We look for the share of Pb replaced by Mg at which PbS (rock salt) has a longitudinal speed of sound of 4.0 km/s, within 0.2 km/s. The runs use PET-OMAD-S in UPET 0.3.1. Runs can be carried out at 0, 25, 75 and 100 % and at no other setting.

The first run, at 0 %, gives 3.4 km/s. The first run lies at a limit of the range, and its result is too low. Only one direction is left. The run at 75 % gives 5.4 km/s. A straight line through the last two runs reaches the target at about 22 %. The nearest available setting is 25 %, which gives 3.9 km/s. The tolerance is met, so no further run is needed.